**Si3Ge5 (P3m1): strain along [11-20] under uniaxial stress required for a specified band gap**

The band gap of Si3Ge5 (P3m1) depends on the strain along [11-20] under uniaxial stress, and PBEsol0 runs in PySCF are used to find where it reaches 1.32 eV, within 0.02 eV. These calculations start from structures relaxed with another method, PBEsol. Calculations can be performed at -2.4, -1.6, -0.8 and 0 % only.

Starting at 0 %, the run returns 1.46 eV. With the first run at an end of the range and its value too high, only one direction is left to explore. The workflow continues with -1.6 %: 1.27 eV. With the target bracketed by -1.6 % and 0 %, the search continues at -0.8 %, which gives 1.32 eV. This value is close enough to the target, and the search stops here.

The following table records every run in the sequence in which it was carried out.

| strain (%) | band gap (eV) |
|---|---|
| 0 | 1.46 |
| -1.6 | 1.27 |
| -0.8 | 1.32 |